### Finding a crystal with a given density among crystals that contain gold

Target: a density of 12.0 g/cm³, within 0.5 g/cm³, from a pool of 11 crystals that contain gold. Each run covers one candidate, using rSCAN in GPAW 26.7.0. Each candidate's mean atomic mass is known beforehand and given below.

```
candidate     structure  mean atomic mass (u)
ScAuSn     half-Heusler                   120
AuPt               R-3m                   196
ZnAlAu     half-Heusler                    96
Mg2AuGe           F-43m                    80
Sr2Au2AsP         P-6m2                   113
LuAuSn     half-Heusler                   164
AgAu2Sn           P-6m2                   155
AuIr          CsCl type                   195
GaAuS2            I-42d                    83
Au2SnBi           P-6m2                   180
In2Au      antifluorite                   142
```

The choice is guided by earlier results for crystals that contain gold: where the mean atomic mass is higher, the density is mostly higher as well.

The first candidate is ScAuSn, with a density of 8.9 g/cm³. Too low. Moving to a higher mean atomic mass, we try In2Au (142 u) and get 10.0 g/cm³. The linear estimate from the last two results is a mean atomic mass of about 182 u. Au2SnBi, with 180 u, is nearest among those left and gives 12.1 g/cm³. The search is therefore over: this crystal meets 12.0 g/cm³.